A target substitution energy among point defects in crystals that contain zinc

Our target is a substitution energy of 0.83 eV, within 0.10 eV, among 9 point defects in crystals that contain zinc. The substitution energy is calculated one crystal at a time with PET-OMat-S in UPET. Here is the change in volume per atom for each candidate, taken from earlier calculations.

```
candidate   crystal structure                      defect  change in volume (%)
ZnAl6                    R-3m  Fe-doped, cell of 28 atoms                  −2.7
CdZnS2                    R3m  Au-doped, cell of 28 atoms                   0.9
HfZnCu2S4                 I-4  Co-doped, cell of 32 atoms                  −0.1
LaZnNi                  P-62m  Cu-doped, cell of 27 atoms                   0.6
Zn2PN3                 Cmc2_1  Sn-doped, cell of 36 atoms                   4.2
MgZnSn2O6                  R3  Sb-doped, cell of 40 atoms                  −0.2
LaZnHg2               Heusler  Cd-doped, cell of 32 atoms                   0.6
ZnGaNO                 Pca2_1  As-doped, cell of 32 atoms                   4.8
Zn5HgSe3S3               P3m1   P-doped, cell of 36 atoms                   0.2
```

Earlier results give a guide for point defects in crystals that contain zinc: when the change in volume per atom is larger, the substitution energy is mostly higher as well. The first candidate, Fe-doped ZnAl6, comes out at −0.20 eV. The value is too low. Going to a larger change in volume per atom, the next candidate is Co-doped HfZnCu2S4 at −0.1 %, giving 0.78 eV. That is within the tolerance, so the search is over.